To find the biaxial strain in the (001) plane at which NbRu6Mo (P4/mmm) attains a density of 11.34 g/cm³, within 0.01 g/cm³, we performed a series of rev-vdW-DF2 calculations with VASP. Since runs are possible only at 0, +1, +2 and +3 %, the answer is restricted to these values.

Starting at 0 %, we obtain 11.54 g/cm³. It is known that stretching a crystal usually lowers its density. As the current result was too high, this pointed to +1 % as the next setting, and the run there gave 11.44 g/cm³. Drawing a straight line through the last two points suggests that the target is reached at roughly +2.0 %. At the nearest available setting, +2 %, the calculation yields 11.34 g/cm³. The result is thus within the tolerance, and the search concluded after three runs in total.

The following table reports each of these runs in turn, following the order in which they were performed.

| strain (%) | density (g/cm³) |
|---|---|
| 0 | 11.54 |
| 1 | 11.44 |
| 2 | 11.34 |